This search looks for a density of states near the Fermi level of 1.1 states/eV per atom, within 0.1 states/eV per atom, among 10 crystals that contain bromine, calculating one candidate at a time with LDA in VASP 6.6.1. Before these calculations, all structures had been relaxed with PBEsol.

The candidates and their known mean atomic masses:

```
candidate     structure  mean atomic mass (u)
RbNaCuBr4         I-4m2                 70.23
RbLiCuBr4         I-4m2                 67.94
Ba2Hf2Bi3Br3      P-6m2                149.83
Ba2Hf2P3Br3       P-6m2                 96.43
Co2PBr            P-6m2                 57.19
AuBr               Cmcm                138.44
CsCuBrCl2          Cmcm                 69.45
RbCuAgBr4         I-4m2                 82.36
TlSbPBr             R3m                109.25
Li2Br3             R-3c                 50.72
```

For crystals that contain bromine, earlier results show mean atomic mass and density of states near the Fermi level mostly moving in opposite directions. A higher mean atomic mass therefore points to a lower density of states near the Fermi level.

1. First calculated is RbLiCuBr4: 0.4 states/eV per atom.
2. This is too low, so the next candidate has a lower mean atomic mass: Li2Br3, at 50.72 u. It gives 1.0 states/eV per atom.

That matches the target of 1.1 states/eV per atom, so this is the crystal sought. The search ends after two runs.